### Search for the share of Na replaced by Li that gives NaNO2 (Imm2) the wanted mean nearest-neighbour distance

The aim is to find the share of Na replaced by Li at which NaNO2 (Imm2) has a mean nearest-neighbour distance of 1.501 Å (within 0.002 Å), using PBEsol calculations carried out with ABINIT. Only the settings 0, 33.3, 66.7 and 100 % were accessible in the calculations.

Starting at 66.7 %, the calculation yields 1.507 Å.
One value that is too high does not indicate how the setting should change, so 0 % is tried next and gives 1.564 Å.
The last step went the wrong way, so the next run is at 100 %, on the other side, and gives 1.501 Å.
This lies within the tolerance, so the search ends here.

For reference, the runs discussed above are summarized below in chronological order.

| share replaced (%) | mean nearest-neighbour distance (Å) |
|---|---|
| 66.7 | 1.507 |
| 0 | 1.564 |
| 100 | 1.501 |